The minimum direct gap of sheets that contain aluminium and the closest match to a target

Which of 12 sheets that contain aluminium has a minimum direct gap of 1.36 eV, within 0.06 eV? The minimum direct gap is calculated with PBE in GPAW, one candidate at a time.

Earlier calculations give the mean nearest-neighbour distance of each candidate:

```
candidate   mean nearest-neighbour distance (Å)
Al2PBr                                     2.49
AlCl3                                      2.35
AlP                                        2.28
AlBi2SbTe6                                 2.93
AlGaO3                                     1.86
AlInO3                                     1.99
Al4Te2SeS                                  2.52
Al2Ge2S5                                   2.52
Al6TeSe3S2                                 2.44
Al3Se2S                                    2.40
AlBP2                                      1.97
Al6Se5S                                    2.44
```

Among sheets that contain aluminium, a larger mean nearest-neighbour distance has mostly gone with a smaller minimum direct gap in earlier results, and the search uses this as a guide.

For the first candidate, AlCl3, the minimum direct gap comes out as 5.49 eV. This is too high, so the next candidate has a larger mean nearest-neighbour distance: AlBi2SbTe6, at 2.93 Å. It gives 0.88 eV. To raise the result, a crystal with a smaller mean nearest-neighbour distance is taken: Al4Te2SeS (2.52 Å). Its result is 1.39 eV. The result lies within the tolerance, so this crystal is the one sought. The search took three runs.